To find a formation energy of −3.23 eV/atom, within 0.10 eV/atom, among 11 crystals that contain barium, we evaluate the candidates one at a time with r2SCAN in the unnamed code.

Previous calculations fix the volume per atom of every candidate. The table below gathers these results.

| candidate | volume per atom (Å³) |
|---|---|
| Ba2ZrPdO6 (Fm-3m) | 13.738 |
| Ba2YCu3O7 (Pmmm) | 13.216 |
| BaNiS3 (P6_3/mmc) | 21.703 |
| BaGa2O4 (P6_322) | 15.928 |
| BaCaZr2O6 (P4/mmm) | 14.373 |
| BaCaZnN2 (Cmcm) | 19.471 |
| BaSr3Nb2Al2O12 (I4mm) | 12.250 |
| Ba2FeBiO6 (Fm-3m) | 14.221 |
| Ba10Al10InSn (Pmm2) | 32.872 |
| BaAl2Pb3Bi2O12 (I4mm) | 13.252 |
| BaMgIn3 (I-4m2) | 29.515 |

The choice follows a trend from earlier results for crystals that contain barium: those with a larger volume per atom mostly have a higher formation energy. First in line is Ba2FeBiO6, with a calculated formation energy of −2.08 eV/atom. The value lies above the target, and Ba2YCu3O7, with a smaller volume per atom of 13.216 Å³, comes next. The calculation yields −2.05 eV/atom. The result for Ba2YCu3O7 runs against the rule of thumb and moves away from the target. Since the volume per atom is not the whole story, the search carries on. Since the value is too high, the search moves to BaSr3Nb2Al2O12, whose volume per atom is smaller at 12.250 Å³. Its result is −3.22 eV/atom. This crystal is the one the search looks for, so the search ends.